The question here is at which biaxial strain in the (010) plane the minimum direct gap of Al3In2P4N (Cm) reaches 0.87 eV, within 0.03 eV. Calculations with PBEsol in VASP are used to answer it. Only the settings -2, -1, 0, +1 and +2 % were available for the runs.

A first run is made at 0 % and gives 0.71 eV.

One run does not reveal in which direction a higher value lies, so a second run is made at +2 %. The result is 0.38 eV.

Linear estimation from the last two runs gives about -1.0 %. Of the available settings, -1 % lies nearest, and it yields 0.87 eV.

Since this result is close enough to the target of 0.87 eV, the search ends.

In the table below, the runs described above appear in the order in which they were carried out.

```
strain (%)  minimum direct gap (eV)
0                              0.71
2                              0.38
-1                             0.87
```